The question here is which share of Nb replaced by Ta gives Nb3Sb (Pm-3n) a density of 10.94 g/cm³, within 0.30 g/cm³. It is answered by a series of PBE calculations in CP2K 2026.2. Calculations are available only at the settings 0, 33.3, 66.7, 83.3 and 100 %.

The first run, at 66.7 %, gives 12.84 g/cm³. This is too high. A single run does not show which way the setting should move, so a second run is made at 100 %. It gives 14.82 g/cm³. A straight line through the last two runs reaches the target at about 35 %. The nearest available setting is 33.3 %, which gives 10.87 g/cm³. Since this value is within the tolerance of the target value, no further runs are needed.